The goal was to identify which of 13 crystals with the rock-salt structure has a band gap of 4.348 eV to within 0.200 eV. For this purpose, the band gap was calculated with PBE0@PBE in GPAW, one candidate after another. The geometries underlying these results were relaxed with r2SCAN in a preceding step. As a guide to the search, the table below lists the mean atomic mass of each candidate, which is already known.

```
candidate  mean atomic mass (u)
NaCl                       29.2
KCl                        37.3
ZnO                        40.7
SrO                        51.8
MgTe                       76.0
BaO                        76.7
MgSe                       51.6
BaSe                      108.2
MgS                        28.2
MgO                        20.2
CaSe                       59.5
LiF                        13.0
SrSe                       83.3
```

Earlier results for crystals with the rock-salt structure show that those with a higher mean atomic mass mostly have a smaller band gap, and this trend guided the choice among the candidates.

For the first candidate, LiF, we obtain a band gap of 12.471 eV. The value exceeds the target, and we therefore selected SrSe, whose mean atomic mass of 83.3 u is higher. Its calculation gives 3.865 eV. Going by a linear estimate through the last two results, the target lies at a mean atomic mass near 79.4 u. Among the remaining crystals, BaO is closest with 76.7 u, and it gives 4.304 eV. The crystal thus meets the target of 4.348 eV within the tolerance and is the one the search was aimed at.